There are 8 crystals of space group P6/mmm to choose from, and the aim is an elastic constant C11 of 136.31 GPa, within 5.00 GPa. Each candidate's elastic constant C11 is computed separately at the PET-OMat-S level in UPET 0.3.1. Previous calculations provide the formation energy for all of the candidates. These values are given below.

```
candidate  formation energy (eV/atom)
BaTiGa4                        -0.288
LaFe3Sn2                       -0.037
LuCu5                          -0.189
YCo6Ge6                        -0.345
YPd4B                          -0.630
MgCo6Sn6                       -0.042
TaB2                           -0.643
ThAg2                          -0.178
```

The choice is guided by earlier results for crystals of space group P6/mmm, in which the elastic constant C11 is mostly lower where the formation energy is higher.

1. For LuCu5, the first crystal calculated, the elastic constant C11 is 172.35 GPa.
2. The next candidate, ThAg2, has a higher formation energy, namely -0.178 eV/atom, since the last result was too high. Its value is 137.98 GPa.

The target of 136.31 GPa is matched to within the tolerance, and the search among the crystals stops here.